We search 16 crystals of three elements for one with a minimum direct gap of 4.913 eV, within 0.200 eV, computing candidates one by one with r2SCAN0 in VASP. Geometries were relaxed with PBEsol before the runs reported here. The table below lists the mean atomic mass of each candidate, which is already known.

| candidate | structure | mean atomic mass (u) |
|---|---|---|
| CoAgO2 | P6_3/mmc | 49.7 |
| ScTaO4 | P-4m2 | 48.3 |
| SrMg2Bi2 | P-3m1 | 110.8 |
| PbTiO3 | P4mm | 60.6 |
| Sc3GaN4 | P-43m | 32.6 |
| Zn5SeS4 | R3m | 53.4 |
| ScTaO4 | Cmmm | 48.3 |
| Zn3CdTe4 | P-43m | 102.4 |
| SnSiO4 | I4_1md | 35.1 |
| MgTiO3 | R-3 | 24.0 |
| AlIn2As3 | P3m1 | 80.2 |
| SrCaO2 | P4/mmm | 39.9 |
| Zr2GeO6 | C2 | 39.0 |
| Cs2SiTe4 | P-1 | 114.9 |
| MgMoO4 | Cmcm | 30.7 |
| ZrSiO4 | P2 | 30.6 |

Guiding the search is a trend seen earlier in crystals of three elements, whose members with a higher mean atomic mass mostly show a smaller minimum direct gap.

Starting from ZrSiO4, the calculated minimum direct gap is 7.437 eV.

The value lies above the target. Next is AlIn2As3, whose mean atomic mass of 80.2 u is higher, and it gives 1.867 eV.

A linear estimate based on the last two results gives a mean atomic mass of about 53.1 u. Of the remaining crystals, Zn5SeS4 is closest at 53.4 u, and its result is 3.848 eV.

The linear estimate from the last two results is a mean atomic mass of about 39.0 u. Zr2GeO6, with 39.0 u, is nearest among those left and gives 7.163 eV.

Too high. Moving to a higher mean atomic mass, we try CoAgO2 (49.7 u) and get 4.953 eV.

Here the search ends, since this is the crystal that was looked for.